We look for the shear strain between [100] and [001] that gives SiO2 (I-42d) a band gap of 5.761 eV, within 0.010 eV. Each run is an SG4 calculation in VASP. Runs were possible at a fixed set of settings only. These were 0, +2.25, +4.5 and +6.75 %.

The search begins at 0 %, with a result of 5.954 eV. With +2.25 %, the value is 5.926 eV. This setting comes next because the first run, at one end of the range, gave a value that was too high. Only one side was left to try. The change helped but fell short. A run further along, at +4.5 %, gives 5.833 eV. A linear estimate from the last two results points to about +6.2 %. We run the closest setting, +6.75 %, and get 5.758 eV. That meets the target of 5.761 eV, so the search is over.

Here are all the runs from this search, in the order they were carried out.

\begin{tabular}{lr}
\hline
strain (\%) & band gap (eV) \\
\hline
0 & 5.954 \\
2.25 & 5.926 \\
4.5 & 5.833 \\
6.75 & 5.758 \\
\hline
\end{tabular}